Search for the biaxial strain in the (001) plane that brings the maximum atomic spin moment of MnIr (P4/mmm) to 1.658 μB, within 0.010 μB, using LDA calculations in the unnamed plane-wave code. Only 0, +0.5, +1 and +1.5 % can be run, and nothing else is available.

The first calculation, at 0 %, comes out at 1.530 μB. A value below the target at the end of the range leaves only one direction open. The run with +1 % comes next and gives 1.658 μB. This is close enough to 1.658 μB, so the search ends here, after two runs.